Among 11 crystals that contain hafnium, one with a minimum direct gap of 2.951 eV, within 0.100 eV, is sought. The minimum direct gap is calculated for one candidate at a time at the PBE level with ABINIT. Earlier calculations provide the formation energy of every candidate, and these values are collected below.

\begin{tabular}{lrr}
\hline
candidate & structure & formation energy (eV/atom) \\
\hline
HfPbO3 & cubic perovskite & -2.4827 \\
HfTiSe4 & Pc & -1.0265 \\
Zr2HfTiO8 & I-42m & -3.2903 \\
ZrHfTi2O8 & I-4 & -3.2118 \\
HfO2 & fluorite & -3.3893 \\
Ba2HfO4 & I4/mmm & -3.1238 \\
Sr2HfTiO6 & Fm-3m & -3.2157 \\
HfTiO4 & Pc & -3.2374 \\
Sr2HfSnO6 & C2/m & -2.7621 \\
HfTiS4 & Pc & -1.2650 \\
HfSiC2 & P6\_3mc & -0.0781 \\
\hline
\end{tabular}

For crystals that contain hafnium, it is known from earlier results that the minimum direct gap is mostly smaller where the formation energy is higher. This relation is applied when candidates are chosen.

1. HfTiSe4 is calculated first and gives 0.381 eV.
2. The value falls short of the target, so a candidate with a lower formation energy is chosen. For HfTiO4 (-3.2374 eV/atom), 2.913 eV is obtained.

This crystal is therefore the one sought, and the search was ended after two runs.